## Screening of crystals that contain oxygen for a given maximum zone-centre phonon frequency without LO shift

This report covers a search among 8 crystals that contain oxygen for a maximum zone-centre phonon frequency without LO shift of 622.25 cm⁻¹ within 70.00 cm⁻¹. Each candidate is calculated separately with PET-OMAD-S+D3(BJ) in UPET.

For each candidate, the mean nearest-neighbour distance from earlier calculations is as follows.

```
candidate  structure  mean nearest-neighbour distance (Å)
NaInW2O8          P2                                1.898
Li2BiSbO6         R3                                2.021
AlInO3           R3m                                1.930
N2O             Pnma                                1.152
GaCuO2      P6_3/mmc                                1.869
TaVO5         Pmn2_1                                1.788
H3C8N2O2        P2_1                                1.213
BeO         wurtzite                                1.636
```

Earlier results for crystals that contain oxygen show that those with a larger mean nearest-neighbour distance mostly have a lower maximum zone-centre phonon frequency without LO shift. This guides the choice of candidates.

TaVO5 is calculated first and gives 1006.32 cm⁻¹.

The result is too high. NaInW2O8, with a larger mean nearest-neighbour distance (1.898 Å), follows and gives 903.92 cm⁻¹.

Since the result is above target, Li2BiSbO6 is chosen for its larger mean nearest-neighbour distance of 2.021 Å. It gives 610.72 cm⁻¹.

That matches the target of 622.25 cm⁻¹, so this crystal is the one sought. The search is complete after three runs.